A search over crystals that contain molybdenum for a set minimum direct gap

Exercise: which of 12 crystals that contain molybdenum has a minimum direct gap of 6.0 eV, within 0.1 eV? The minimum direct gap is calculated with HSE06 in VASP, one candidate at a time. The crystal structures were relaxed beforehand with r2SCAN+rVV10. The table lists the known mean atomic mass of each candidate.

| candidate | structure | mean atomic mass (u) |
|---|---|---|
| MoO3 | P2_1/m | 35.99 |
| WMoTeS3 | P2_1/m | 83.93 |
| WMoTeSe3 | P-3m1 | 107.38 |
| MoTe2 | P-6m2 | 117.05 |
| Mo2Te2SeS | P3m1 | 93.02 |
| MoO3 | Cmcm | 35.99 |
| Mo4Te6SeS | P3m1 | 105.04 |
| MoF6 | Im-3m | 29.99 |
| WMo3Se8 | Imm2 | 91.95 |
| WMo3O12 | Amm2 | 41.48 |
| WMo3Te6S2 | Imm2 | 108.45 |
| MoTe2 | P6_3mc | 117.05 |

What do earlier results tell us? For crystals that contain molybdenum, the minimum direct gap is mostly smaller when the mean atomic mass is higher. We pick candidates with this in mind.

1. We start with MoTe2 (P6_3mc). The result is 1.5 eV.
2. This is too low. So we pick a crystal with a lower mean atomic mass: MoF6, with 29.99 u. It gives 6.1 eV.

The calculation for MoF6 gives 6.1 eV, within the tolerance. The answer is MoF6, found after two runs.